The task is to find, among 12 crystals that contain oxygen, one with a maximum instantaneous d-shell moment of 1.9 μB within 0.1 μB. Candidates are calculated one by one with PBEsol+DMFT in w2dynamics 1.1.5 on the bands of Quantum ESPRESSO 7.5. Structural relaxation preceded these calculations and used r2SCAN. The DMFT results are for the paramagnetic state at 600 K.

The table gives the maximum lasting d-shell moment of the candidates, known from earlier calculations.

```
candidate           max. lasting moment of a d shell (μB)
BaSrNb2O6 (Fm-3m)                                     0.2
NaTi2O4 (Imm2)                                        0.1
MoGeO2 (R-3m)                                         0.1
K2TaRuO6 (Fm-3m)                                      2.2
Ta3NbO5 (Cm)                                          0.1
BaPdS2O (Cmcm)                                        0.1
Mg4ZnNi3O8 (P-6m2)                                    1.9
RuWO4 (P-42_1m)                                       0.0
TaFePb2O6 (Pmm2)                                      4.7
Ti5V3O16 (P1)                                         1.0
Al3W2MoO12 (C2/m)                                     0.7
BaSrZrNbO6 (F-43m)                                    0.3
```

The search is guided by a trend seen in earlier results for crystals that contain oxygen: where the maximum lasting d-shell moment is larger, the maximum instantaneous d-shell moment is mostly larger as well.

The calculation for NaTi2O4 comes first and yields 1.3 μB. To raise the result, a crystal with a larger maximum lasting d-shell moment is taken: Ti5V3O16 (1.0 μB). Its result is 1.6 μB. Drawing a straight line through the last two results gives a maximum lasting d-shell moment of about 1.9 μB. Mg4ZnNi3O8, with 1.9 μB, lies nearest and yields 1.9 μB. This is the crystal that was looked for, and the search stops here.